Runs with PBEsol in VASP 6.6.1 determine at which pressure the volume per atom of ZrHfV2Si4 (Pmm2) comes to 14.455 Å³, within 0.040 Å³. Calculations can be run at 0, 2.5, 5 and 10 GPa only.

Starting at 0 GPa gives 15.330 Å³. So far the result is too high, and because pressure lowers the volume per atom, the search moves to 5 GPa: 14.849 Å³.

A linear estimate through the last two results gives about 9.1 GPa. Nearest available is 10 GPa: 14.439 Å³. This is within the tolerance. The search is complete after three runs.

The following table collects the runs in the sequence in which they were performed.

```
pressure (GPa),volume per atom (Å³)
0,15.330
5,14.849
10,14.439
```